# Crystals that contain lanthanum: a search by shear modulus

Which of 11 crystals that contain lanthanum has a shear modulus of 87.8 GPa, within 3.0 GPa? I calculate the shear modulus with MACE-MPA-0 in MACE, one candidate at a time. For each candidate, the formation energy is known from earlier work, and I collect the values in the following table.

| candidate | formation energy (eV/atom) |
|---|---|
| LaGaInNi (Cmmm) | -0.5279 |
| LaAl2C (P6_222) | -0.0234 |
| La4Hf3TiO14 (R-3m) | -3.6936 |
| La2TiPbO6 (R-3) | -2.9587 |
| LaTaTe4 (Cmc2_1) | -0.7000 |
| LaRu2BiO6 (R3) | -1.6748 |
| CsLaHf2O6 (P4/mmm) | -3.3699 |
| La4MnFeRu2Si4 (I-42m) | -0.6647 |
| La2AlGaO6 (P4/mmm) | -3.1172 |
| LaNi2Pd3 (Cmmm) | -0.4738 |
| NaLaTi2O6 (Fm-3m) | -3.1558 |

To pick candidates, I rely on what earlier results show for crystals that contain lanthanum: those with a higher formation energy mostly have a lower shear modulus. Starting with LaGaInNi, I find 35.1 GPa. This is too low, so I take a crystal with a lower formation energy next: La2TiPbO6, whose formation energy is -2.9587 eV/atom. It gives 39.2 GPa. Too low. The next candidate should have a lower formation energy, so I pick La4Hf3TiO14 (-3.6936 eV/atom), which gives 86.8 GPa. It matches the target of 87.8 GPa within the tolerance, so this is the crystal I was looking for.